This section looks for the biaxial strain in the (0001) plane that gives MgZnO2 (P3m1) a maximum zone-centre phonon frequency without LO shift of 526 cm⁻¹, within 1 cm⁻¹. All runs use PET-OMat-S+D3(BJ) in UPET 0.3.1. Calculations are available only at 0, +0.8, +1.6 and +2.4 %.

A first calculation at +0.8 % yields 529 cm⁻¹. This value is too high. One run does not show which way to go. A second run is therefore made at +1.6 %. It gives 522 cm⁻¹. The search ends without a match. The results for the adjacent settings +0.8 % and +1.6 % bracket the target of 526 cm⁻¹. Both miss the tolerance. The nearer result is 529 cm⁻¹, from +0.8 %. A straight line between them crosses the target at about +1.14 %.